Screening crystals of space group Cm for a given estimated Vickers hardness

Which of 10 crystals of space group Cm has an estimated Vickers hardness of 13 GPa, within 1 GPa? Candidates are calculated one at a time with PBEsol in the unnamed plane-wave code.

From earlier calculations, the bulk modulus of each candidate is known. The values are given in the following table.

| candidate | bulk modulus (GPa) |
|---|---|
| Al3SbAsP | 69.2 |
| Al6As5P | 74.5 |
| Ga3SbAsP | 66.7 |
| Al2InAsP2 | 75.3 |
| Si8SnC3 | 126.7 |
| AlGa2In3As2P4 | 70.4 |
| B3SbAsP | 135.2 |
| AlGa3Sb3As | 55.2 |
| AlInBAs3 | 78.4 |
| AlB5As2P4 | 137.6 |

For crystals of space group Cm, earlier results indicate that the estimated Vickers hardness is mostly higher when the bulk modulus is higher. This rule guided the next choice. For the first candidate, Al6As5P, the result is 6 GPa. The result is too low, so a crystal with a higher bulk modulus is chosen next: Si8SnC3, with 126.7 GPa. It gives 13 GPa. This crystal is therefore the one that was looked for.